**Finding the biaxial strain in the (010) plane that gives LaCuTeS (P2_1/c) a chosen density**

This entry seeks the biaxial strain in the (010) plane at which LaCuTeS (P2_1/c) has a density of 6.28 g/cm³. A deviation of 0.01 g/cm³ is accepted. The runs use PBE+D3 in CP2K. The permitted settings are -1.5, -0.75, 0, +0.75 and +1.5 %. Runs at other settings are not possible.

The search starts at -0.75 %. The value there is 6.47 g/cm³. The value so far is too high. It is known that stretching a crystal usually lowers its density. The next setting is chosen on the side this points to. That setting is 0 %. It gives 6.41 g/cm³. By a linear estimate, the target lies near +1.63 %. The next run uses +1.5 %, which is nearest. It gives 6.28 g/cm³. This lies within the tolerance, and the search ends.